Which of the crystals of space group P3m1 that contain chlorine has the wanted elastic constant C13

We look among 9 crystals of space group P3m1 that contain chlorine for one whose elastic constant C13 is 24.45 GPa, to within 0.90 GPa. Each candidate is calculated separately with PBEsol in VASP.

Here is the formation energy of each candidate, known from earlier calculations:

| candidate | formation energy (eV/atom) |
|---|---|
| Ca2AsCl | -1.6468 |
| CuAgBrCl | -0.3758 |
| Ca2SbCl | -1.4791 |
| Ca2PCl | -1.6627 |
| Mg2AsCl | -1.0226 |
| Ca2BiCl | -1.3797 |
| CsTiTlCl6 | -1.6377 |
| Cu2BrCl | -0.3689 |
| Ag2ICl | -0.3601 |

Earlier results for crystals of space group P3m1 that contain chlorine show that those with a higher formation energy mostly have a higher elastic constant C13. That guides the choice here.

Starting with Ca2SbCl, we get an elastic constant C13 of 20.40 GPa. The result is below the target, so we move to a higher formation energy. Ca2BiCl has -1.3797 eV/atom and gives 19.31 GPa. Ca2BiCl went the wrong way, against the rule of thumb. The formation energy does not decide everything. We continue. Since that is too low, we pick a crystal with a higher formation energy, namely Mg2AsCl at -1.0226 eV/atom. It gives 23.79 GPa. This is the crystal that was sought, with a value matching 24.45 GPa.